### Which of the crystals of three elements has the wanted Debye temperature

Target: a Debye temperature of 120 K, give or take 20 K. Candidates: 12 crystals of three elements. Method: PET-MAD-S 1.6 in UPET 0.3.1, one crystal per run.

Known beforehand, the mean atomic mass of the candidates:

| candidate | mean atomic mass (u) |
|---|---|
| TaNbSi2 (P4/mmm) | 82.5 |
| Ge5SnN8 (Pm) | 42.4 |
| Cu3AuSn4 (Pmma) | 107.8 |
| Ba2ZnH6 (I4/mmm) | 38.5 |
| Ga3In2N5 (R3m) | 50.9 |
| Sc4CN3 (Pm-3m) | 29.2 |
| W3P2N (R32) | 104.6 |
| InAuSb2 (R3m) | 138.8 |
| TiV3Rh12 (Im-3m) | 89.7 |
| HfWN2 (P-6m2) | 97.6 |
| GaGeSn2 (Cm) | 94.9 |
| CdSiBi2 (P3m1) | 139.6 |

The choice is guided by earlier results for crystals of three elements, in which a higher mean atomic mass mostly meant a lower Debye temperature.

1. Starting with TiV3Rh12, we get a Debye temperature of 488 K.
2. The result is above the target, so we move to a higher mean atomic mass. InAuSb2 has 138.8 u and gives 110 K.

So this is the crystal we were looking for.